To find the biaxial strain in the (001) plane at which ZnS (zinc blende) has a mean nearest-neighbour distance of 2.351 Å, within 0.002 Å, a series of Stillinger-Weber calculations was run in LAMMPS. Runs can be performed at -3, -1.5, 0, +1.5 and +3 %, and at no settings in between.

The search begins at 0 %, with a result of 2.341 Å. At this point the result is too low. It is known that stretching a crystal usually moves its atoms apart. This points the search toward +3 %, where the value is 2.360 Å.

A straight line through the last two runs reaches the target at about +1.6 %. The nearest available setting is +1.5 %, which gives 2.350 Å. The result lies within the tolerance, and the search is complete after three runs.